Here the task was to find, among 13 crystals that contain selenium, a crystal with a longitudinal speed of sound of 5.064 km/s (tolerance 0.090 km/s). We worked through them one by one with SOGGA calculations in VASP 6.6.1. Here is the mean nearest-neighbour distance for each candidate, as known from earlier calculations.

```
candidate              mean nearest-neighbour distance (Å)
InAgSe2 (I-42d)                                      2.596
HfSe (NiAs type)                                     2.692
MgZn2SeS2 (I-4m2)                                    2.366
NiSe (NiAs type)                                     2.453
Zn2BeSeS2 (I-4m2)                                    2.245
Mg3BeSe4 (P-43m)                                     2.374
GaAgSe2 (I-42d)                                      2.460
CaMgGaAgSe4 (I-4)                                    2.507
Hg2SeS (Cm)                                          2.568
InAgTeSe (I2_12_12_1)                                2.643
Al4SeC2S (I-4)                                       2.074
NaGa2AgSe4 (I-4)                                     2.478
In4SeC2S (I-4)                                       2.285
```

The choice was guided by earlier results for crystals that contain selenium, where those with a larger mean nearest-neighbour distance mostly had a lower longitudinal speed of sound. The first candidate was Al4SeC2S, and its longitudinal speed of sound came out as 7.814 km/s. That was too high, so the next crystal had a larger mean nearest-neighbour distance. It was NiSe, with 2.453 Å, and it gave 4.905 km/s. With the result below the target, we chose Mg3BeSe4, which had a smaller mean nearest-neighbour distance at 2.374 Å, and got 4.788 km/s. Mg3BeSe4 broke the rule of thumb and moved away from the target, so more than mean nearest-neighbour distance was at play. The search went on. With the result below the target, we chose MgZn2SeS2, which had a smaller mean nearest-neighbour distance at 2.366 Å, and got 5.117 km/s. So this was the crystal we had been looking for.